### Search for a target minimum direct gap among crystals that contain calcium

The question is which of 15 crystals that contain calcium has a minimum direct gap within 0.200 eV of 3.541 eV. PBEsol calculations in the unnamed code are done for one candidate at a time.

For each candidate, the formation energy is already known from earlier calculations and is shown in the table.

\begin{tabular}{lrr}
\hline
candidate & structure & formation energy (eV/atom) \\
\hline
CaTiF6 & Fm-3m & -3.66 \\
Ca2MgO3 & P-3m1 & -2.89 \\
Sr2CaF6 & Immm & -3.95 \\
BaCaSn2O6 & P4/mmm & -2.23 \\
BaCaTi2O6 & Pm & -3.20 \\
SrCaCd4P4 & C2/m & -0.60 \\
Sr2Ca2As2O & Imm2 & -1.68 \\
SrCaZr2O6 & Fm-3m & -3.25 \\
CaSiF6 & Fm-3m & -3.53 \\
BaSrCa2Sb2O & I4mm & -1.70 \\
CaSnF6 & Fm-3m & -3.08 \\
SrCaTi2O6 & I-42m & -3.24 \\
CaSiAs2 & I-42d & -0.57 \\
CaPbO3 & R-3 & -1.84 \\
CaTiO3 & R3m & -3.19 \\
\hline
\end{tabular}

Earlier results for crystals that contain calcium show that those with a higher formation energy mostly have a smaller minimum direct gap. This was used to guide the choice. The first candidate is SrCaCd4P4, with a minimum direct gap of 0.806 eV. The result is too low, so a crystal with a lower formation energy is chosen next: CaPbO3, with -1.84 eV/atom. It gives 1.814 eV. The value is below the target, and Ca2MgO3, with a lower formation energy of -2.89 eV/atom, is tried next. It gives 4.374 eV. A straight line through the last two results puts the target at a formation energy of about -2.55 eV/atom. Of the crystals left, BaCaSn2O6 comes nearest, at -2.23 eV/atom, and gives 2.048 eV. Based on the results and the rule used to guide the search, the crystal sought should have a formation energy between -2.89 eV/atom and -2.23 eV/atom. None of the remaining candidates falls within these limits, so the search was stopped. The nearest value came from Ca2MgO3 (4.374 eV).